Among 10 point defects in crystals that contain copper, one was sought with a change in volume per atom of −1.2 %, within 0.1 %. The PET-MAD-S 1.6+D3(BJ) calculations, run in UPET 0.3.1, took one candidate at a time.

Earlier calculations had already given the distance to the site's neighbours of each candidate, as listed below.

```
candidate     crystal structure                      defect  mean distance to neighbours (Å)
GaCuSe2                   I-42d  Zn-doped, cell of 40 atoms                             2.45
CuInS2                    I-42d  As-doped, cell of 32 atoms                             2.44
Cu3PSe4                   I-42m  Si-doped, cell of 32 atoms                             2.29
In3CuP2Te2                P-4m2   S-doped, cell of 32 atoms                             2.65
GaInCu2Se4                  I-4  Ge-doped, cell of 32 atoms                             2.46
CdCu2GeS4                Pmn2_1  Ga-doped, cell of 32 atoms                             2.33
ZnCu2GeSe2S2             Pmn2_1                     12.5% I                             2.70
InCuTe2                   I-42d  Zn-doped, cell of 32 atoms                             2.65
LiCu3I4                   P-43m  Te-doped, cell of 32 atoms                             2.52
InCuGeS4                    I-4  Si-doped, cell of 35 atoms                             2.16
```

Among point defects in crystals that contain copper, a larger distance to the site's neighbours had mostly gone together with a larger change in volume per atom in earlier results. The search made use of this. The search began with ZnCu2GeSe2S2 with 12.5% I, which gave 3.2 %. That was too high, so the next candidate had a smaller distance to the site's neighbours: Si-doped InCuGeS4, with 2.16 Å. It gave −2.7 %. The last two points, on a straight line, placed the target at a distance to the site's neighbours of about 2.30 Å. Among those left, Si-doped Cu3PSe4 with 2.29 Å came closest. Its result was 0.1 %. Here the trail went cold. The wanted crystal, going by the results and the rule that had shaped the search, needed a distance to the site's neighbours between 2.16 Å and 2.29 Å. Every candidate still waiting to be tried fell outside those bounds. Of all the crystals computed, Si-doped Cu3PSe4's value of 0.1 % had been the closest.